Calculations with LDA in VASP 6.6.1 were used to find at which strain along [110] under uniaxial stress the volume per atom of SrRuO3 (I4/mcm) came to 11.590 Å³, within 0.008 Å³. No runs were possible at settings other than -1.2, 0, +1.2 and +2.4 %.

The search began at 0 %, which gave 11.568 Å³. The value so far was too low. Since stretching a crystal usually gives it more volume, the next run used +1.2 %, which gave 11.610 Å³. Between the adjacent settings 0 % and +1.2 %, the result passed through 11.590 Å³ without either value landing within the tolerance. The recorded best was +1.2 %, with 11.610 Å³. On a straight line between the two results, the target would be reached at about +0.6 %.